To answer at which share of Al replaced by In the maximum zone-centre vibration frequency of AlSb (zinc blende) reaches 302.01 cm⁻¹ within 5.00 cm⁻¹, runs with PET-OMAD-S in UPET are carried out. Only the settings 0, 25, 50, 75 and 100 % were available for the runs.

The first run, at 0 %, gives 339.88 cm⁻¹. A value that is too high at an end of the range leaves just one direction to go. So the search moves to 25 %. This run gives 315.32 cm⁻¹. Drawing a straight line through the last two results puts the target at about 39 %, so the next run is at 50 %, the nearest setting available. It gives 302.60 cm⁻¹. With this value inside the tolerance, the search is complete after three runs.